**Choosing a crystal with a set band gap from a group of crystals of space group P4_12_12**

The task was to find which of 8 crystals of space group P4_12_12 had a band gap of 2.78 eV, within 0.08 eV. The band gap was calculated with LDA in GPAW for one candidate at a time. For the geometry, structures that had previously been relaxed with PBEsol were used. The following table lists the candidates with their mean atomic mass, which did not need to be calculated.

| candidate | mean atomic mass (u) |
|---|---|
| LiAlO2 | 16.5 |
| TeO2 | 53.2 |
| LiInO2 | 38.4 |
| SnF2 | 52.2 |
| NaFeO2 | 27.7 |
| TiO2 | 26.6 |
| NaFeSe2 | 59.2 |
| LiGaO2 | 27.2 |

Earlier results showed a trend for crystals of space group P4_12_12: those with a higher mean atomic mass mostly had a smaller band gap. This guided which candidate was tried.

The first candidate was SnF2, with a calculated band gap of 3.07 eV. Because the result was too high, the search turned to a higher mean atomic mass. TeO2, with a mean atomic mass of 53.2 u, gave 2.80 eV. This matched the target of 2.78 eV, and the search was stopped.